# Crystals that contain hafnium: selection of a crystal with a given band gap

This search concerns 14 crystals that contain hafnium, of which one with a band gap within 0.20 eV of 4.66 eV is to be found. Each candidate is evaluated separately in Quantum ESPRESSO 7.5 with PBE. Values of mean nearest-neighbour distance from earlier calculations are given for all candidates in the following table.

| candidate | structure | mean nearest-neighbour distance (Å) |
|---|---|---|
| SrHfNi2Sb2 | R3m | 2.6303 |
| HfCo3B2 | P6/mmm | 2.1852 |
| HfPb4O6 | R-3c | 2.2813 |
| HfSiO4 | Ima2 | 1.7311 |
| HfAgS2 | R3m | 2.6261 |
| BaSrHf2O6 | Cmmm | 2.2346 |
| Hf2TeN | Pmm2 | 2.5163 |
| SrZrHfSnO6 | R3m | 2.1301 |
| HfTi2O6 | C2 | 1.8342 |
| HfGeO4 | I4_1md | 1.9346 |
| BaSrHf2O6 | Pmm2 | 2.2519 |
| HfTi2N3 | P-3m1 | 2.1661 |
| HfSi2O6 | C2/c | 1.6742 |
| HfSiGeSnO8 | P-1 | 1.8797 |

In earlier results for crystals that contain hafnium, the mean nearest-neighbour distance and the band gap mostly move in opposite directions: a larger mean nearest-neighbour distance goes with a smaller band gap. This trend is used in selecting the next candidate. HfSi2O6 was calculated first and yielded 5.57 eV. As the last result is too high, HfTi2O6, with a larger mean nearest-neighbour distance (1.8342 Å), was calculated next and gave 3.74 eV. Joining the last two results by a straight line, the target corresponds to a mean nearest-neighbour distance of approximately 1.7538 Å. The calculation for HfSiO4, the nearest remaining candidate at 1.7311 Å, gave 4.52 eV. The result lies within the tolerance, and the crystal is taken as the one that was looked for.